Question for this entry: which of the 9 crystals of three elements reaches a bulk modulus of 187.4 GPa (within 4.0 GPa)? Each candidate gets its own PET-OMat-S calculation in UPET. Earlier calculations give the following volumes per atom for the candidates:

```
candidate  structure  volume per atom (Å³)
Ni3HgC         Pm-3m                 11.61
Ti2VSi        P4/mmm                 14.72
VSiGe           I4mm                 13.87
Mn2AsP        P2_1/c                 13.10
Pb4Se3S        Pm-3m                 29.30
BeSnSe2         R-3m                 20.73
GePb6C            Cm                 30.83
Si3GePb2       P-6m2                 27.79
Ti2GaMo       P4/mmm                 15.93
```

Among crystals of three elements, a larger volume per atom has mostly gone with a lower bulk modulus in earlier results, so I let that guide the choice. Starting with Si3GePb2, I get a bulk modulus of 47.5 GPa. To bring the value up I chose Ni3HgC, whose volume per atom of 11.61 Å³ is smaller. Its result is 189.5 GPa. The result for Ni3HgC, 189.5 GPa, is close enough to 187.4 GPa. That took two runs.